Search among crystals of two elements for a given effective hole mass

Which of 10 crystals of two elements has an effective hole mass of 2.23 mₑ, within 0.09 mₑ? The effective hole mass is calculated with PBEsol in CP2K, one candidate at a time.

The following table lists the minimum direct gap for every candidate, taken from earlier calculations.

```
candidate    structure  minimum direct gap (eV)
HfO2            rutile                     3.97
InP        zinc blende                     0.48
IrF3              R-3c                     1.28
SiO2          P4_12_12                     6.04
KSb             P2_1/c                     0.63
SiO2              Pnma                     5.93
Ta2O5               Cm                     3.26
PtP2              Pa-3                     1.64
Os2Si3            Pbcn                     0.88
LiO           P6_3/mmc                     1.99
```

The search is guided by a trend seen in earlier results for crystals of two elements: where the minimum direct gap is larger, the effective hole mass is mostly larger as well.

1. For the first candidate, InP, the effective hole mass comes out as 0.10 mₑ.
2. The result is too low. A crystal with a larger minimum direct gap follows, SiO2 (Pnma) at 5.93 eV, and gives 3.04 mₑ.
3. The last two results, joined by a straight line, call for a minimum direct gap near 4.43 eV. Among those left, HfO2 (3.97 eV) is closest. It gives 1.78 mₑ.

The search ends without a match. From the results so far and the rule that guided the search, the wanted crystal should have a minimum direct gap between 3.97 eV and 5.93 eV, yet no untried candidate falls in that range. The closest result was 1.78 mₑ, for HfO2.